Matching a target band gap across crystals of space group P3m1

This page follows a search among 16 crystals of space group P3m1 for a band gap of 4.190 eV, within 0.100 eV. Each candidate gets its own G0W0@PBE calculation in VASP 6.6.1. A relaxation with PBE provides the crystal structures for these calculations. We start from the mean atomic mass, already known for all candidates:

| candidate | mean atomic mass (u) |
|---|---|
| ZnPbTeSe | 120 |
| AlIn2BN4 | 40 |
| ZrHfGeO6 | 49 |
| Zn2SeS | 60 |
| MgCd2SeS2 | 65 |
| SiGe | 50 |
| Si2PbC3 | 50 |
| Mg2PCl | 29 |
| Si3Sn2C5 | 38 |
| Mg4TeSeS2 | 46 |
| CaZnCdS3 | 52 |
| Al2GaN3 | 28 |
| Sc3AlGa2N6 | 32 |
| Al3BN4 | 18 |
| MgZn3O4 | 36 |
| MgZnTe2 | 86 |

For crystals of space group P3m1, earlier results link a higher mean atomic mass to a smaller band gap in most cases, and we pick candidates accordingly.

For Sc3AlGa2N6, the first candidate, we get 3.465 eV. Too low, so we pick Al3BN4, with a lower mean atomic mass of 18 u, and get 5.691 eV. Fitting a straight line to the last two results gives about 27 u for the mean atomic mass. The closest candidate left is Al2GaN3 (28 u), which yields 4.198 eV. The search therefore ends with this crystal as the one we are looking for.